To identify which of 11 crystals of space group Amm2 reaches a mean nearest-neighbour distance of 2.6698 Å within 0.0300 Å, the mean nearest-neighbour distance is calculated candidate by candidate with MACE-MPA-0 as implemented in MACE 0.3.16.

The mean atomic mass is already known for each candidate and is listed in the following table.

| candidate | mean atomic mass (u) |
|---|---|
| FeIrP | 93.01 |
| Ni2AsP | 55.82 |
| Zr2HfSiO8 | 43.08 |
| Fe3Mo3Sn2 | 86.60 |
| Al7Co4CuRh2 | 49.57 |
| Ti2SnPbO6 | 51.76 |
| HfSnPb2O6 | 80.76 |
| RhRu7 | 101.30 |
| Al4SbAs3 | 56.81 |
| BaSrCu2O4 | 52.00 |
| RuW | 142.45 |

The choice of candidates was guided by earlier results for crystals of space group Amm2, according to which those with a higher mean atomic mass mostly show a larger mean nearest-neighbour distance.

The search is begun with BaSrCu2O4, giving 2.0751 Å. The value is too low, and RhRu7, having a higher mean atomic mass of 101.30 u, is therefore examined. It gives 2.6532 Å. This crystal meets the target within the tolerance and is thus the one being looked for.